The task was to find the pressure at which the maximum atomic spin moment of BiFeO3 (R3c) reached 3.502 μB, within 0.008 μB. This was answered with calculations using PBEsol in VASP. The available settings were 0, 2.5, 5, 7.5 and 10 GPa, and no runs were made at other values.

We started at 0 GPa, which gave 3.610 μB.

The opening run sat at one end of the range of settings, and its result was too high. That left settings on one side only, and the run at 5 GPa that followed gave 3.541 μB.

A straight line through the last two runs reached the target at about 7.8 GPa. The nearest available setting was 7.5 GPa, which gave 3.501 μB.

With this result inside the tolerance, the search was complete after three runs.